### Matching a wanted maximum zone-centre phonon frequency without LO shift within crystals that contain barium

The 11 crystals that contain barium are searched for a maximum zone-centre phonon frequency without LO shift of 382.6 cm⁻¹, within 30.0 cm⁻¹, by calculating one candidate at a time with PET-OMat-S in UPET 0.3.1. Values of bulk modulus for the candidates, taken from earlier calculations:

```
candidate,structure,bulk modulus (GPa)
BaSrRu2O6,Fm-3m,152.88
Ba2Zr2Hf3O12,R-3,122.28
BaNa2IN,P4/mmm,25.56
BaCaMn2O6,Fm-3m,116.88
BaCd2P2,P-3m1,49.73
BaPI,Cc,25.97
Ba2VPO6,P4/mmm,120.09
Ba3MoO6,C2/m,89.00
BaSrMg4Sb4,P2/m,37.05
BaLaNi2S6,Fm-3m,83.05
BaInCuH6,F-43m,49.47
```

In earlier results for crystals that contain barium, the maximum zone-centre phonon frequency without LO shift is mostly higher where the bulk modulus is higher. Candidates are chosen accordingly.

The search starts with BaPI, whose maximum zone-centre phonon frequency without LO shift comes out as 173.3 cm⁻¹. The result is too low, so BaCd2P2 follows, with a higher bulk modulus of 49.73 GPa. It yields 244.6 cm⁻¹. By a straight line through the last two results, the target lies at a bulk modulus of about 95.72 GPa. Ba3MoO6 (89.00 GPa) is nearest and yields 709.5 cm⁻¹. This is too high, so a crystal with a lower bulk modulus comes next: BaLaNi2S6, with 83.05 GPa. It gives 362.1 cm⁻¹. BaLaNi2S6 gives 362.1 cm⁻¹, which meets the target of 382.6 cm⁻¹, after four runs.